Finding the thickness of a film with (11-20) faces at which CdTe (wurtzite) reaches a given minimum direct gap

The target is a minimum direct gap of 2.08 eV for CdTe (wurtzite), within 0.02 eV, and the setting to find is the thickness of a film with (11-20) faces. The runs used SCAN in VASP. The structures used here were relaxed beforehand with r2SCAN. The setup allows runs at 6.9, 9.2, 11.5 and 13.8 Å and at no other settings.

The first run, at 11.5 Å, gives 1.74 eV.
The value is too low. With only one run the direction is unknown, so I tried 9.2 Å, which gives 1.90 eV.
Right direction, too short a step. Going further, to 6.9 Å, gives 2.08 eV.
That is within the tolerance of the target, so the search ends here.

Below is each run mentioned so far, in the sequence in which it was carried out.

| thickness (Å) | minimum direct gap (eV) |
|---|---|
| 11.5 | 1.74 |
| 9.2 | 1.90 |
| 6.9 | 2.08 |